The aim was to find the share of Sn replaced by Hf that brings the density of SiSn3O8 (R-3) to 7.608 g/cm³, within 0.100 g/cm³. I calculated it with PBE in VASP. The answer has to come from runs at 0, 33.3, 66.7 and 100 %, as I cannot run at any other setting.

I started at 66.7 %, which gives 8.336 g/cm³. Since the result is too high and one run cannot show the direction, I ran a second calculation at 0 %. The result is 6.789 g/cm³.

A straight line through the two latest runs points to about 35 %. The nearest available setting is 33.3 %, where I obtained 7.559 g/cm³. I accepted this value, since it lies within the tolerance, and made no further runs.